To find which of 12 crystals of space group P4/nmm reaches a maximum zone-centre phonon frequency without LO shift of 244 cm⁻¹ within 10 cm⁻¹, we ran SevenNet-0 calculations in SevenNet, one candidate at a time. The volume per atom of each candidate was already known from earlier calculations and is listed below.

```
candidate,volume per atom (Å³)
BaCdAsF,24.24
ThSbSe,26.95
PdIrGe,15.70
SrCuOF,14.14
LaRuSi,21.44
LiBeAs,14.55
InAuSb,26.08
ZrPdP2,16.38
LaFeSi,20.06
WO3,14.45
TaNbN,13.40
CaCu2Sn2,21.54
```

Earlier results had shown that, for crystals of space group P4/nmm, the volume per atom and maximum zone-centre phonon frequency without LO shift mostly move in opposite directions, a larger volume per atom going with a lower maximum zone-centre phonon frequency without LO shift. This informed the choice.

1. For TaNbN, the first candidate, the result was 430 cm⁻¹.
2. Since the result was too high, we chose ZrPdP2, with a larger volume per atom (16.38 Å³). Its result was 279 cm⁻¹.
3. The value was above the target. We moved to a larger volume per atom and took LaFeSi (20.06 Å³), which gave 389 cm⁻¹.
4. The result for LaFeSi moved away from the target, against the rule of thumb, so the volume per atom was not all that counted. The search went on. Since the result was too high, we chose BaCdAsF, with a larger volume per atom (24.24 Å³). Its result was 249 cm⁻¹.

The result was within the tolerance, and the search ended with this crystal.